The task is to find a crystal with a maximum zone-centre phonon frequency without LO shift of 357.64 cm⁻¹, within 20.00 cm⁻¹, among 12 crystals of space group Pmn2_1. Calculations run one by one with PET-OMat-S in UPET. The bulk modulus of each candidate is known from earlier calculations. The table below lists them.

| candidate | bulk modulus (GPa) |
|---|---|
| HfIrSi2 | 175 |
| TiWO5 | 158 |
| CrCo2ReP2 | 235 |
| HfVO4 | 150 |
| IrGeP | 162 |
| NiPdSn2 | 98 |
| FeAuSi2 | 144 |
| InNi2Bi | 94 |
| SrHfRu2Ge2 | 69 |
| Ti2CoNiSi2 | 169 |
| TiAl2Pt | 133 |
| FeMoAs2 | 135 |

Earlier results for crystals of space group Pmn2_1 show a trend. Those with a higher bulk modulus mostly have a higher maximum zone-centre phonon frequency without LO shift. This guides the choice of the next candidate.

Candidate 1 is CrCo2ReP2. The calculated maximum zone-centre phonon frequency without LO shift is 442.50 cm⁻¹. The value is too high, so the search moves to a lower bulk modulus. HfIrSi2 has 175 GPa, and its result is 370.64 cm⁻¹. This crystal fits. The search is complete after two runs.